Which biaxial strain in the (001) plane gives Hf3Te2 (I4/mmm) a density of states near the Fermi level of 0.489 states/eV per atom, within 0.007 states/eV per atom, is the question here, and calculations with r2SCAN+D3(BJ) in VASP 6.6.1 settle it. We restrict the runs to -1.2, 0, +1.2 and +2.4 %, and no intermediate settings are computed.

At 0 %, the first calculation yields 0.387 states/eV per atom.

The value lies below the target. One run alone does not reveal the direction, so we try +2.4 % next and obtain 0.485 states/eV per atom. This is within the tolerance of the target value, so the search ends.